Search among crystals of two elements for a target density

Aim: among 12 crystals of two elements, find one with a density of 6.5 g/cm³ (tolerance 0.3 g/cm³). Each candidate is calculated in turn with PBE+D3, using CP2K.

Before starting, the mean atomic mass of each crystal is available, as follows.

| candidate | mean atomic mass (u) |
|---|---|
| Sn2Sb (P2) | 120 |
| LiF (rock salt) | 13 |
| SnO2 (P4_2/mnm) | 50 |
| NaSb (zinc blende) | 72 |
| SnS2 (P6_3mc) | 61 |
| KAu2 (P6/mmm) | 144 |
| Ge2Sn (Imm2) | 88 |
| LiHg (CsCl type) | 104 |
| ZnO (rock salt) | 41 |
| AgI (P4/nmm) | 117 |
| LuN (rock salt) | 94 |
| PbBi (WC type) | 208 |

Guide for the search: among crystals of two elements, the mean atomic mass and the density have mostly risen together in earlier results, a higher mean atomic mass going with a higher density.

For Sn2Sb, taken first, the calculated density is 6.9 g/cm³. That is above the target. Moved to a lower mean atomic mass with LiHg, at 104 u. Result: 9.7 g/cm³. The result for LiHg runs counter to the rule and away from the target, which shows the mean atomic mass is not all that matters. The search goes on. Result above target. Next candidate SnO2, whose mean atomic mass of 50 u is lower. It gives 6.6 g/cm³. This crystal meets the target of 6.5 g/cm³. Search ended after three runs.